Finding the number of layers that gives TaTeSe (R3m) the wanted density of states near the Fermi level

The aim here is to find the number of layers at which the density of states near the Fermi level of TaTeSe (R3m) reaches 0.95 states/eV per atom, within 0.01 states/eV per atom. The calculations use PBE+D3(BJ) in GPAW. The settings available for the runs were 1, 2, 3 and 4 layers, and no others.

Our first run is at 4 layers, and it comes out at 0.86 states/eV per atom. Our first run used the outermost setting there is, and the value it gave is too low. That leaves just one side to explore, so we move on to 3 layers, which yields 0.87 states/eV per atom. The direction was right, the step too small. At 2 layers, further on, the result is 0.89 states/eV per atom. We are closer, but not there yet, so we continue in the same direction to 1 layer, which gives 0.95 states/eV per atom. That meets the target: at 1 layer the value is 0.95 states/eV per atom, after four runs in total.